Which of 13 crystals of four elements reaches a density of 9.1 g/cm³, within 0.1 g/cm³? We compute candidates one by one using r2SCAN+rVV10 in VASP 6.6.1.

The mean atomic mass is already known for every candidate:

```
candidate          mean atomic mass (u)
Cr2SBr2O (Pmm2)                   51.98
WMoSn2Se8 (Imm2)                  95.75
GaGe2SbTe5 (P3m1)                108.30
Ga3BiTe2Se4 (Cm)                  98.92
Zr2HfTiSi4 (Pmm2)                 65.14
LiYRhSb (F-43m)                   80.13
TiTaSi3Ge (C222)                  64.28
CaLaAlO4 (I4mm)                   38.57
TaPt2Se4S2 (P3m1)                105.68
Ge4Te2SeS (Pm)                    82.09
Ta3WTe7Se (Pm)                   141.57
Na2TaNbO6 (R3)                    41.58
GaIn7WSe7 (P3m1)                 100.63
```

Earlier results for crystals of four elements show that those with a higher mean atomic mass mostly have a higher density. This guides the choice of candidates.

We begin the search at Zr2HfTiSi4, which yields 6.3 g/cm³.

Too low. We pick Ta3WTe7Se with a higher mean atomic mass of 141.57 u and obtain 9.1 g/cm³.

This crystal is the one the search looks for, so it stops here.